Using LDA in CP2K, we search for the biaxial strain in the (010) plane that brings the strain normal to the plane of BN (Fmm2) to 0.07 %, accepting any result within 0.01 %. The available settings are -1.5, -0.75, +0.75 and +1.5 %, and any answer must come from this list.

A first run at -0.75 % yields -0.06 %. That is too low, and one run does not tell us which way to go, so we made a second run at +0.75 %. It gives 0.04 %.

Taking a straight line through the last two runs, we expect the target near +1.20 %. The run at +1.5 %, the nearest setting available, gives 0.07 %. That meets the target of 0.07 % within the tolerance, which ends the search after three runs.